## Target minimum direct gap of ZrGeO4 (Pmn2_1): determination of the required biaxial strain in the (100) plane

The biaxial strain in the (100) plane at which the minimum direct gap of ZrGeO4 (Pmn2_1) reaches 2.76 eV within 0.03 eV is sought. It is determined by r2SCAN calculations with GPAW. Results can be obtained at -1.5, 0, +1.5 and +3 % and at no intermediate or additional settings.

At 0 %, a value of 2.56 eV is obtained. Since the result is too low and one run does not show the direction, -1.5 % is tried next. The result is 2.76 eV. This is within the tolerance, and the search ends.